At which thickness of a film with (0001) faces does the mean nearest-neighbour distance of TaSi2 (P6_222) come to 2.5560 Å? The tolerance is 0.0003 Å. To answer this, I ran PET-MAD-S 1.6 calculations in UPET. We were limited to runs at 4.4, 6.6, 8.8 and 11 Å.

I started at 4.4 Å. This gives 2.5342 Å. The first result, taken at the outermost setting, was under the target. The search can only move one way from there, so 8.8 Å followed, giving 2.5553 Å. The direction of the last step was correct. It was just too small. A run further on, at 11 Å, gives 2.5560 Å. This value is close enough to 2.5560 Å. No further runs are needed.

Here are all the runs in the order they were carried out.

```
thickness (Å)  mean nearest-neighbour distance (Å)
4.4                                         2.5342
8.8                                         2.5553
11                                          2.5560
```